The aim is to find the strain along [0001] under uniaxial stress at which MgBe2N2 (P-3m1) has a uniaxial stress of -4.3 GPa, within 0.4 GPa. Method: PBEsol in GPAW. Calculations can be done at -1, -0.5, +0.5 and +1 % and at no other setting.

A run at +1 % yields 3.9 GPa. The current value is too high. It is known that more stretching needs more tensile stress. This points to -0.5 %, and the run there gives -2.0 GPa.

A linear estimate from the last two runs puts the target near -1.08 %. The closest setting, -1 %, gives -4.0 GPa. That result is close enough to -4.3 GPa. The search stops after three runs.